## Finding the strain along [001] under uniaxial stress at which Ba2MgWO6 (Fm-3m) reaches a target band gap

Find the strain along [001] under uniaxial stress at which Ba2MgWO6 (Fm-3m) has a band gap of 5.194 eV, within 0.007 eV. The runs use PBE0@PBE in GPAW 26.7.0. Before these calculations, the crystal structures were relaxed with PBE. We may compute the crystal at -4.5, -3, -1.5 and 0 % and at no other setting.

The first run, at 0 %, gives 5.281 eV. Result of the first run: too high, at the end of the range. Hence the search continues on the one remaining side, with -3 %, which gives 5.190 eV.

The result meets the target 5.194 eV within the tolerance, so no further run is needed. By interpolating between runs, the value 5.194 eV itself falls at about -2.87 %.